The task is to locate the biaxial strain in the (0001) plane for which the volume per atom of Si6Ge7Sn (R3) equals 22.97 Å³, with a tolerance of 0.06 Å³. All runs use PET-OMat-S in UPET. Because the runs were restricted to -1.6, -0.8, 0, +0.8 and +1.6 %, intermediate settings are not considered here.

At 0 %, the initial calculation yields 22.87 Å³.

Given that stretching a crystal usually gives it more volume, and that the present value is too low, the setting +1.6 % follows. Its result is 23.46 Å³.

The runs at 0 % and +1.6 % fall on either side of the target. A run at +0.8 %, between them, gives 23.16 Å³.

The target 22.97 Å³ falls between the results for 0 % and +0.8 %, which are adjacent settings. Both miss the tolerance. Closest: 0 %, at 22.87 Å³. A straight line between the two results crosses the target near +0.28 %.